### Which of the films with (11-20) faces that contain sulfur reaches the wanted ionisation energy?

Which of 14 films with (11-20) faces that contain sulfur has an ionisation energy of 6.863 eV, within 0.060 eV? We calculate the ionisation energy one candidate at a time with HSE06 in VASP. Before these calculations, PBE relaxes all crystal structures. Earlier calculations give the band gap for each candidate, as the table lists.

| candidate | crystal structure | film | band gap (eV) |
|---|---|---|---|
| CrCuS2(11-20) | R3m | 7.0 Å | 0.9 |
| Cd2SeS(11-20) | R3m | 4.3 Å | 2.9 |
| CrAuS2(11-20) | R-3m | 7.1 Å | 1.4 |
| Sn2SeS(11-20) | R-3m | 4.2 Å | 1.9 |
| CdHg2Te2S(11-20) | P3m1 | 9.1 Å | 1.6 |
| CdS(11-20) | wurtzite | 8.4 Å | 2.8 |
| Al4TeC2S(11-20) | – | 7 Å, S at the surface | 1.8 |
| Zn4CdTe2S3(11-20) | R3m | 8.3 Å | 2.6 |
| ScAgS2(11-20) | R3m | 5.6 Å | 2.8 |
| ScCuS2(11-20) | P3m1 | 7.5 Å | 2.6 |
| Cd2HgSeS2(11-20) | P3m1 | 6.4 Å | 2.2 |
| ZnHg2SeS2(11-20) | P3m1 | 8.3 Å | 1.8 |
| ZnS(11-20) | R3m | 5.8 Å | 3.8 |
| SnPb2Se2S(11-20) | P3m1 | 8.6 Å | 1.5 |

Earlier results for films with (11-20) faces that contain sulfur show that those with a larger band gap mostly have a higher ionisation energy, and this guides the choice. First we calculate ScCuS2(11-20) and obtain 5.769 eV. We are below the target and move to a larger band gap: ZnS(11-20), at 3.8 eV, yields 6.896 eV. This crystal meets the criterion, and the search closes.